Here we search among 10 crystals of space group Pm for a mean nearest-neighbour distance of 2.42 Å. A result within 0.02 Å counts as a match. We calculate the candidates one after another with PBEsol in VASP.

The following table gives the mean atomic mass of each candidate. These values are known before the search begins.

\begin{tabular}{lr}
\hline
candidate & mean atomic mass (u) \\
\hline
Hg4TeSeS2 & 134.13 \\
Ge5Sn3 & 89.91 \\
Ti4Ni4Si2GeSn & 56.15 \\
In2B2AsP3 & 52.39 \\
FeCo2PdB4 & 40.42 \\
ZrTiTa2Si4 & 76.67 \\
Cd3HgS4 & 83.26 \\
Al5Ga2InSb2As6 & 67.64 \\
Pd2Pt6Si7Ge & 103.28 \\
Al3Ga5In2N10 & 39.96 \\
\hline
\end{tabular}

Let us use what is already known about crystals of space group Pm. For these crystals, earlier results show that a higher mean atomic mass mostly comes with a larger mean nearest-neighbour distance, and this helps us decide which candidate to try. First we take Cd3HgS4, for which the mean nearest-neighbour distance is 2.53 Å. Since the value exceeds the target, the next candidate should have a lower mean atomic mass. The calculation for Al5Ga2InSb2As6, whose mean atomic mass is 67.64 u, gives 2.49 Å. Joining the last two results with a straight line points to a mean atomic mass near 40.30 u. We choose FeCo2PdB4, whose mean atomic mass of 40.42 u is closest, and get 1.96 Å. The last two results define a straight line, and that line meets the target at a mean atomic mass of about 64.04 u. Of the remaining candidates, Ti4Ni4Si2GeSn, with 56.15 u, is the best match. It gives 2.41 Å. This matches the target of 2.42 Å, so this crystal is the one we were looking for. The search took four runs.